At which biaxial strain in the (10-10) plane does the strain normal to the plane of BaTiSi3O9 (P-6c2) come to 0.77 %, within 0.07 %? We determine this with rigid-ion Morse in LAMMPS. Calculations are possible at -1, -0.5, +0.5 and +1 % and at no intermediate or further settings.

Our first run uses +1 % and returns -0.69 %. The value so far is too low. Since a crystal that is stretched in a plane usually gets thinner across it, the next run moves to -0.5 %, which gives 0.36 %. Drawing a straight line through the last two results, we expect the target at about -1.09 %. The nearest setting, -1 %, yields 0.73 %. This is close enough to the target of 0.77 %, which ends the search after three runs.